The aim is to find the biaxial strain in the (100) plane at which the volume per atom of Ta2MnSnO8 (C2/m) reaches 15.29 Å³, within 0.03 Å³. Calculations with PBE in CP2K are used to answer this. Runs can be performed at 0, +0.8, +1.6 and +2.4 %, and at no settings in between.

The search begins at 0 %, with a result of 15.20 Å³.
At this point the result is too low. It is known that stretching a crystal usually gives it more volume. This points the search toward +0.8 %, where the value is 15.35 Å³.
Both neighbouring settings, 0 % and +0.8 %, miss the tolerance, although the target of 15.29 Å³ lies between their results. The search therefore reports +0.8 % as the closest, with 15.35 Å³. Interpolating linearly between the two results gives an estimate of about +0.48 %.